**Searching crystals of space group I4/mmm for a given basal-plane Drude plasma energy**

Among 12 crystals of space group I4/mmm, one is sought whose basal-plane Drude plasma energy is 3.617 eV, within 0.200 eV. Each candidate is calculated in turn, using PBEsol in VASP.

The following table collects known values. It lists the Fermi velocity of each candidate, as found in earlier calculations.

```
candidate  mean Fermi velocity (×10⁵ m/s)
Cu3Ag                               11.01
LiTi2                                3.03
NiCu2Ru                              1.85
TaAu2                                3.85
PtRhIr2                              4.48
Cu3Si                                8.93
AuPd3                                2.52
Ti2In                                2.57
PtRh3                                4.11
Pt2Rh                                3.70
TiMo2                                5.05
PdPt2                                3.42
```

Earlier results for crystals of space group I4/mmm show that those with a higher Fermi velocity mostly have a higher basal-plane Drude plasma energy. This guides the choice.

PtRhIr2 is the first candidate. Its basal-plane Drude plasma energy is 8.706 eV. The result is too high. The next candidate is NiCu2Ru, with a lower Fermi velocity of 1.85 ×10⁵ m/s. It gives 3.631 eV. So this crystal meets the target of 3.617 eV. The search stops.